Setting the volume per atom of YN (rock salt) by adjusting the biaxial strain in the (001) plane

The volume per atom of YN (rock salt) should come to 14.819 Å³, within 0.030 Å³. Runs with SCAN in VASP search for the biaxial strain in the (001) plane that gives it. We can run at -1.6, -0.8, 0, +0.8 and +1.6 % only.

First run at −0.8 %: 14.458 Å³.
The current result is too low. This points to +0.8 %, because stretching a crystal usually gives it more volume, and the run at +0.8 % gives 14.807 Å³.
This is within tolerance of the target, so the search ends.